For Ge4TeSe3 (R3m), the goal is a mean nearest-neighbour distance of 2.6741 Å within 0.0005 Å, and PBEsol calculations in VASP are used to find the pressure that achieves it. Runs were possible at 0, 2, 4 and 8 GPa and at no other settings, which limits the question to these points.

Starting at 0 GPa, the calculation returns 2.6768 Å. The value so far was too high. Because pressure usually brings the atoms closer together, the next run used 2 GPa, which gave 2.6740 Å. This meets the target of 2.6741 Å within the tolerance, and the search stops. An interpolation between the runs places an exact value of 2.6741 Å at roughly 1.93 GPa.